## Search over number of layers for a target electron affinity of ZrS2 (CdI2 type)

We look for the number of layers that brings the electron affinity of ZrS2 (CdI2 type) to 5.095 eV, to within 0.006 eV, with HSE06 calculations run in Quantum ESPRESSO 7.5. Relaxation of the structures had been done earlier, with r2SCAN+D3(BJ). You can run the calculation at 1, 2, 3 and 5 layers, but at no other setting.

The first run, at 5 layers, gives 5.209 eV. Since the first run, at an extreme setting, came out too high, the search can only move in one direction. 2 layers is next and yields 5.152 eV. The value moved toward the target without reaching it. Going further, to 1 layer, gives 5.092 eV. The result is close enough to 5.095 eV, and the search ends here.